Finding the biaxial strain in the (001) plane at which Ac2ZnSn (Heusler) reaches a target density

I search for the biaxial strain in the (001) plane that brings the density of Ac2ZnSn (Heusler) to 8.229 g/cm³ ± 0.006 g/cm³, calculating with r2SCAN in the unnamed code. Runs are available at -1, -0.5, 0, +0.5 and +1 % and at no other settings.

Starting at 0 %, I get 8.175 g/cm³. So far the result is too low. Because stretching a crystal usually lowers its density, the next run used -1 %. It gives 8.228 g/cm³. That meets the target: at -1 %, the value is 8.228 g/cm³, after two runs.